At which biaxial strain in the (0001) plane does the volume per atom of Hf5NbN6 (P-3m1) come to 11.654 Å³, within 0.010 Å³? We determine this with PBE in VASP. Only the settings -1, -0.5, 0, +0.5 and +1 % are open to calculation.

The first run, at 0 %, gives 11.516 Å³. The current result is too low. It is known that stretching a crystal usually gives it more volume. The search accordingly steps to +1 %, where the value becomes 11.649 Å³. The value falls within the tolerance, and the search concludes here.